**LaAlO3 (R-3c): matching a target band gap by adjusting the biaxial strain in the (0001) plane**

We want to find the biaxial strain in the (0001) plane that brings the band gap of LaAlO3 (R-3c) to 5.93 eV, give or take 0.03 eV, using HISS in the unnamed code. We took structures that had already been relaxed with r2SCAN. Runs can be done at -4.5, -3, -1.5 and 0 %, but not at any setting in between or beyond.

The first run, at 0 %, gives 6.09 eV. Starting at one end of the range gave a value above what we want. From here the search can only go one way, so we try -1.5 %. The result is 5.94 eV. This lies within the tolerance, and we stop here after two runs.